# The biaxial strain in the (11-20) plane at which Tl8Te2SeC4S (R3m) reaches a set density

Runs with r2SCAN in the unnamed code are used to find the biaxial strain in the (11-20) plane at which Tl8Te2SeC4S (R3m) reaches a density of 8.48 g/cm³. A deviation of up to 0.02 g/cm³ is accepted. Calculations are available only at -2, -1, 0, +1 and +2 %.

The first run is at 0 %. It gives 8.27 g/cm³. A result that is too low calls for a change of setting. The change is chosen because stretching a crystal usually lowers its density. -1 % is taken next. It yields 8.37 g/cm³. A linear estimate from the last two runs puts the target near -2.1 %. The closest setting that can be used is -2 %. The run there gives 8.48 g/cm³. With 8.48 g/cm³, the run at -2 % is within the tolerance. The search ends here.